We look for the biaxial strain in the (001) plane at which Ga2InB2P5 (I-4m2) has a density of 4.196 g/cm³. A result within 0.005 g/cm³ of this counts as a match. All runs use PET-OMAD-S in UPET 0.3.1. Before we look for an answer, keep in mind that calculations can only be run at a fixed set of settings, namely -1, -0.5, 0, +0.5 and +1 %.

We begin at +1 %. This first run gives 4.119 g/cm³. Let us use what we know from physics. The current value is too low, and stretching a crystal usually lowers its density. That points us toward 0 %, and the calculation gives 4.170 g/cm³.

A straight line through the last two runs reaches the target at about −0.51 %. The nearest setting available is −0.5 %, and it gives 4.198 g/cm³. This is within the tolerance, so we stop. In total the search needed three runs.

For reference, here are all the runs from this example, listed in the order they were made.

```
strain (%)  density (g/cm³)
1                     4.119
0                     4.170
−0.5                  4.198
```